At what biaxial strain in the (0001) plane does Ge2Sn4Te5Se (P3m1) have a strain normal to the plane of 1.709 %, within 0.300 %? This is determined by calculation, using PBE in GPAW. Calculations can only be run at the following settings: -3, -1.5, +1.5 and +3 %.

The first run, at +1.5 %, gives −1.616 %. Because a crystal that is stretched in a plane usually gets thinner across it, a value that is too low points towards −1.5 %. That setting is run next and yields 1.682 %. That is close enough to the target, and the search stops at this point.